**Which biaxial strain in the (0001) plane gives the wanted strain normal to the plane for ZrNb4C2N3 (R3m)**

Target: a strain normal to the plane of -1.5 % for ZrNb4C2N3 (R3m), within 0.2 %. The setting to vary is the biaxial strain in the (0001) plane. All runs use PET-MAD-S 1.6 in UPET. Settings are fixed in advance. They are -1.6, -0.8, +0.8 and +1.6 %, and runs are possible at these only.

The opening run uses -1.6 %. It yields 2.1 %. The value so far is too high. It is known that a crystal that is stretched in a plane usually gets thinner across it. The next setting is therefore +0.8 %. It gives -0.8 %. The last two runs suggest, on a straight line, a setting of about +1.38 %. The nearest available one is +1.6 %. At +1.6 %, the value is -1.6 %. This is within the tolerance. The search ends.